We want to find the pressure at which ZrHfNbVO8 (I-4) has a lattice parameter a of 4.9648 Å, within 0.0020 Å. The runs are done with PBEsol in the unnamed plane-wave code. Keep in mind that calculations are available only at 0, 1.5, 3, 4.5 and 6 GPa, so the answer has to be one of these settings.

Starting at 0 GPa, we find 4.9749 Å. So far the result is too high. Recall that pressure usually shortens the lattice parameters. Following that, we try 3 GPa next and obtain 4.9547 Å.

A straight line through the last two runs reaches the target at about 1.5 GPa. The nearest available setting is 1.5 GPa, which gives 4.9649 Å. The target is met within the tolerance, and the search is complete.

All runs discussed so far are collected below in the order in which they were made.

<table>
<tr><th>pressure (GPa)</th><th>a (Å)</th></tr>
<tr><td>0</td><td>4.9749</td></tr>
<tr><td>3</td><td>4.9547</td></tr>
<tr><td>1.5</td><td>4.9649</td></tr>
</table>